This section follows a search for the pressure that brings the lattice parameter a of La2TiRuO6 (P4/mmm) to 3.974 Å, with a tolerance of 0.002 Å, based on SevenNet-l3i5 runs in SevenNet 0.13.0. Runs are available at 0, 2, 4, 6 and 8 GPa and at no other settings, which means the setting in question can only be one of these.

A first calculation at 0 GPa yields 4.009 Å. It is known that pressure usually shortens the lattice parameters. With the current value too high, this pointed the search toward 2 GPa, and the run there gave 3.996 Å. A linear estimate from the last two results places the target near 5.4 GPa. The closest setting available is 6 GPa, where the value is 3.973 Å. This satisfies the tolerance, and the search is complete.